Target: a mean nearest-neighbour distance of 2.1829 Å (tolerance 0.0030 Å) for Ba3ZrTi2O9 (P4/mmm), adjusted through the biaxial strain in the (100) plane. Method: rigid-ion Morse, LAMMPS 22 Jul 2025. The computed settings are restricted to -3, -1.5, 0, +1.5 and +3 %.

Starting at 0 %, the calculation gives 2.1723 Å. It is known that stretching a crystal usually moves its atoms apart. As the value so far is too low, the next run used +3 % and yielded 2.1968 Å. Drawing a straight line through the last two points places the target at about +1.3 %. The run at +1.5 %, the nearest available setting, gives 2.1839 Å. This value lies within the tolerance of the target, and the search stops here.